## Finding the biaxial strain in the (010) plane that gives NbWMoS6 (Cm) a chosen volume per atom

Using VASP with r2SCAN+D3(BJ), runs at several values of the biaxial strain in the (010) plane are made until the volume per atom of NbWMoS6 (Cm) is within 0.090 Å³ of 17.328 Å³. Runs are available only at the following settings: -3, -1.5, 0, +1.5 and +3 %.

The first run, at 0 %, gives 18.191 Å³.

So far the result is too high. It is known that stretching a crystal usually gives it more volume, which points the search toward -3 %. That run gives 17.303 Å³. That falls within the tolerance, which completes the search in two runs.